### Tuning the maximum zone-centre vibration frequency of Ta6CN2 (P-31m) by varying the share of Ta replaced by Nb

The task is to find the share of Ta replaced by Nb at which Ta6CN2 (P-31m) has a maximum zone-centre vibration frequency of 644.1 cm⁻¹, within 3.0 cm⁻¹. For this, calculations are made with PET-OMat-S in UPET 0.3.1. For this question, the settings at which runs can be carried out are 0, 33.3, 66.7, 83.3 and 100 %, and no others.

To begin with, a calculation is made at 100 %. It gives 628.3 cm⁻¹. A value that is too low was found at the first setting, which lies at the edge of the available range. All remaining candidates are on one side of it. 66.7 % is therefore chosen, and the result is 651.6 cm⁻¹. By a linear estimate through the last two points, about 77 % would be needed. The run is therefore made at 83.3 %, the nearest available setting, and gives 642.9 cm⁻¹. The difference from the target, 644.1 cm⁻¹, is now within the tolerance, so the search can be ended.